Biaxial strain in the (0001) plane and the volume per atom of KAlSiO4 (P31c)

This section determines, by PET-OMat-S calculations in UPET, the biaxial strain in the (0001) plane for which the volume per atom of KAlSiO4 (P31c) is 14.19 Å³, within 0.04 Å³. Runs are restricted to the settings -3, -2, -1 and 0 %.

The search begins at 0 %, where the result is 14.96 Å³.

At this stage the result was too high. It is known that stretching a crystal usually gives it more volume. Accordingly, the search moved to -2 %, where the calculated value was 14.46 Å³.

Drawing a straight line through the two latest results gives about -3.1 % for the target. The run is made at -3 %, the nearest available setting, and yields 14.21 Å³.

As this is within the tolerance of the target value, no further runs were made. The search required three runs.